Which biaxial strain in the (001) plane brings the Fermi velocity of Ti2SiGe (Pmmm) to 3.60 ×10⁵ m/s within 0.01 ×10⁵ m/s? PBEsol runs in SIESTA decide it. Choice of setting is restricted to -1.5, -1, -0.5 and 0 %.

Beginning at 0 %: 3.76 ×10⁵ m/s.

With the first run at an end of the range and its value too high, only one direction is left. Running -0.5 % gives 3.67 ×10⁵ m/s.

The last two points, joined by a straight line, give about -0.89 %. Closest available is -1 %, giving 3.61 ×10⁵ m/s.

This is within tolerance, and the search ends after three runs.

The table lists each run in sequence.

| strain (%) | mean Fermi velocity (×10⁵ m/s) |
|---|---|
| 0 | 3.76 |
| -0.5 | 3.67 |
| -1 | 3.61 |